A search was made for the share of Zn replaced by Mg that brought the entropy at 298 K of ZnSe (wurtzite) to 35.2 J/(K·mol of atoms), within 0.1 J/(K·mol of atoms), using calculations with PET-OMAD-S in UPET. Only the settings 0, 25, 50 and 75 % were accessible to the calculations.

A first calculation was carried out at 0 % and gave 36.6 J/(K·mol of atoms). Because the opening run sat at an extreme of the range and its result exceeded the target, the search continued from the one side left open. Setting 25 % was tried next and yielded 36.3 J/(K·mol of atoms). The direction of the last step was correct, but the target had not yet been reached. A run at 50 % gave 35.7 J/(K·mol of atoms). A linear estimate put the target at approximately 71 %. The closest setting that could be used was 75 %, where the result was 35.2 J/(K·mol of atoms). This met the target of 35.2 J/(K·mol of atoms) within the tolerance, and no further runs were made.